**Zr3HfO8 (I-42m): solving for the biaxial strain in the (001) plane at a wanted volume per atom**

Question: at what biaxial strain in the (001) plane does the volume per atom of Zr3HfO8 (I-42m) reach 11.457 Å³, within 0.030 Å³? I answered this with PBE calculations in VASP 6.6.1. There are no runs outside -3.6, -2.4, -1.2 and 0 %, so intermediate settings cannot be checked.

First run, at -1.2 %: 11.256 Å³. Current result: too low. Stretching a crystal usually gives it more volume, so the correction points one way, and 0 % is the next run. It gives 11.467 Å³. Within tolerance. The answer is 0 %, with 11.467 Å³ (two runs in total). If exactly 11.457 Å³ is wanted, interpolating the runs gives roughly -0.06 %.